The band gap of GeO2 (rutile) is to reach 4.0 eV, within 0.1 eV, by a suitable choice of pressure. Calculations with G0W0@PBE in VASP find it. The structures had been relaxed beforehand with a different method, PBEsol. Only the settings 0, 1.5, 3 and 6 GPa can be used for runs.

Start at 0 GPa: the result is 3.6 eV. Too low already at the end setting: this leaves only the settings on one side. Trying 3 GPa next gives 3.8 eV. The last two runs, joined by a straight line, meet the target at about 6.0 GPa. At 6 GPa, the nearest setting, the result is 4.0 eV. This is within the tolerance, and the search stops here, after three runs.